The aim is to establish, by PET-MAD-S 1.6 calculations in UPET, the biaxial strain in the (001) plane at which the volume per atom of Zr2HfTiN4 (Imm2) equals 11.43 Å³ to within 0.02 Å³. For this study, calculations are possible at -0.75, 0, +0.75 and +1.5 % and at no other setting.

We began at -0.75 %, which gives 11.17 Å³. With the current result too low, the search moves to 0 %, because stretching a crystal usually gives it more volume. The new value is 11.30 Å³. A straight line through the last two runs suggests +0.75 %. The nearest setting that can be used is +0.75 %, giving 11.43 Å³. This meets the target of 11.43 Å³ within tolerance. The search is complete after three runs.

The runs described above are listed below in the order in which they were carried out.

| strain (%) | volume per atom (Å³) |
|---|---|
| -0.75 | 11.17 |
| 0 | 11.30 |
| 0.75 | 11.43 |